We look for the pressure at which TaB2 (P6/mmm) has a lattice parameter c of 3.269 Å, within 0.002 Å. The runs use PBEsol in the unnamed plane-wave code. Runs can be carried out at 0, 2, 4 and 8 GPa and at no other setting.

First run: 0 GPa, result 3.286 Å. The last result is too high, and pressure usually shortens the lattice parameters. Accordingly, 2 GPa is tried next. It yields 3.278 Å. A line through the last two points meets the target at about 4.2 GPa. The run at 4 GPa, the nearest setting, yields 3.270 Å. This meets the target 3.269 Å within the tolerance. The search ends, having taken three runs.